Calculations with PBE+D3(BJ) in GPAW are performed on one candidate at a time to find which of 16 antimony-doped crystals that contain sulfur has a maximum gap near the Fermi level of 1.032 eV, within 0.040 eV.

For each candidate, the distance to the site's neighbours obtained in earlier calculations is given in the table below.

| candidate | crystal structure | defect | mean distance to neighbours (Å) |
|---|---|---|---|
| Ga2SeS | R3m | Sb-doped, cell of 28 atoms | 2.61 |
| MoSeS | P-3m1 | Sb-doped, cell of 24 atoms | 2.75 |
| Ga2CS | R3m | Sb-doped, cell of 28 atoms | 2.54 |
| SiSeS | P3m1 | Sb-doped, cell of 27 atoms | 2.60 |
| NbSeSBr2 | C2/m | Sb-doped, cell of 30 atoms | 2.52 |
| Mo2TeSe2S | P3m1 | Sb-doped, cell of 24 atoms | 2.77 |
| WMo3S8 | P-6m2 | Sb-doped, cell of 48 atoms | 2.51 |
| MoTeS | P6_3mc | Sb-doped, cell of 24 atoms | 2.81 |
| Pd3P2S8 | P-3m1 | Sb-doped, cell of 26 atoms | 2.40 |
| AlAsSe2S2 | P-4 | Sb-doped, cell of 24 atoms | 2.46 |
| Mo2SeS3 | P-3m1 | Sb-doped, cell of 36 atoms | 2.79 |
| ZrHfS4 | P2/m | Sb-doped, cell of 24 atoms | 2.60 |
| W2Mo2Se3S5 | P3m1 | Sb-doped, cell of 36 atoms | 2.73 |
| GaInSeS | Cm | Sb-doped, cell of 36 atoms | 2.81 |
| WSeS | P-6m2 | Sb-doped, cell of 24 atoms | 2.73 |
| WMoTeS3 | P3m1 | Sb-doped, cell of 24 atoms | 2.81 |

In earlier results for antimony-doped crystals that contain sulfur, crystals with a larger distance to the site's neighbours were mostly found to have a smaller maximum gap near the Fermi level, and this was taken into account in choosing the next candidate.

For Sb-doped W2Mo2Se3S5, the first crystal calculated, the maximum gap near the Fermi level comes out as 0.250 eV. The result lies below the target. Accordingly, Sb-doped Pd3P2S8, whose distance to the site's neighbours of 2.40 Å is smaller, is calculated next and gives 1.011 eV. This crystal meets the target within the tolerance and is thus the one being looked for.